# Finding the biaxial strain in the (110) plane that gives TiN (rock salt) a target Fermi velocity

At which biaxial strain in the (110) plane does the Fermi velocity of TiN (rock salt) come to 7.155 ×10⁵ m/s, within 0.020 ×10⁵ m/s? We answer this with PBEsol calculations in VASP. Runs are available at -1, 0, +1 and +2 % and at no other setting.

At 0 %, the first calculation yields 7.320 ×10⁵ m/s. The value lies above the target. With only one run, the direction is unclear, so a second run at +1 % follows and gives 7.169 ×10⁵ m/s. That meets the target of 7.155 ×10⁵ m/s: +1 % gives 7.169 ×10⁵ m/s, and the search ends after two runs.